# A search of crystals that contain cadmium for a target band gap

The task is to find, among 11 crystals that contain cadmium, a crystal whose band gap is 2.182 eV, allowing a deviation of 0.090 eV. We calculate the candidates one after another with r2SCAN in VASP. The geometry of each crystal was fixed in advance by a relaxation with PBEsol.

Before we begin, we collect the known values of mean atomic mass for all candidates in a table.

| candidate | mean atomic mass (u) |
|---|---|
| CdGeAs2 (R3m) | 83.7 |
| CdHg3Te4 (Cm) | 153.1 |
| MgCdSe2 (Pmc2_1) | 73.7 |
| Cd3Hg2Se3S2 (R3m) | 103.9 |
| CdSO4 (Cmcm) | 34.7 |
| CdCuW2O8 (P2) | 56.0 |
| SrCd2As2 (P-3m1) | 92.5 |
| CdFeTeS (Pmmm) | 82.0 |
| MgZnCd2S4 (P3m1) | 55.3 |
| ZnCdHg2Te4 (P-42m) | 136.2 |
| GaCdPt (half-Heusler) | 125.7 |

To choose among the candidates, we can draw on earlier results for crystals that contain cadmium. In these, crystals with a higher mean atomic mass mostly have a smaller band gap.

1. A first calculation is made for ZnCdHg2Te4. The result is 0.447 eV.
2. The result falls short of the target. Following the rule of thumb, we move to a lower mean atomic mass and calculate CdGeAs2, whose mean atomic mass is 83.7 u. The result is 0.000 eV.
3. The value for CdGeAs2 lies further from the target than before, so the mean atomic mass cannot be the only consideration. We nevertheless continue with the search. We are below the target, so we look for a lower mean atomic mass. The choice falls on CdSO4, with 34.7 u, which gives 3.769 eV.
4. Assuming a straight line through the two most recent points, the target should correspond to a mean atomic mass of about 55.3 u. We therefore calculate MgZnCd2S4, whose mean atomic mass of 55.3 u is closest, and obtain 2.210 eV.

This crystal therefore meets the target of 2.182 eV, and the search is complete. It took four runs.